At which biaxial strain in the (0001) plane does Al2AsP (R3m) attain a minimum direct gap of 2.737 eV, within 0.050 eV? The question was addressed by a series of HSE06@PBE calculations in GPAW. All structures were relaxed beforehand with PBEsol, and these geometries were kept for the present calculations. Runs can be carried out at 0, +1, +2 and +3 % and at no other settings.

An initial calculation at 0 % resulted in 2.997 eV.
A value that was too high was obtained with the first run, which used an extreme setting. Settings on one side only are left to be tried. +2 % was run next and yielded 2.626 eV.
A straight line through the last two runs reaches the target at about +1.4 %. The nearest available setting, +1 %, gave 2.877 eV.
Between +1 % and +2 %, two adjacent settings, the target of 2.737 eV is crossed, but neither result is close enough to it. The nearest value is 2.626 eV, for +2 %. By linear interpolation, the target would be reached at about +1.6 %.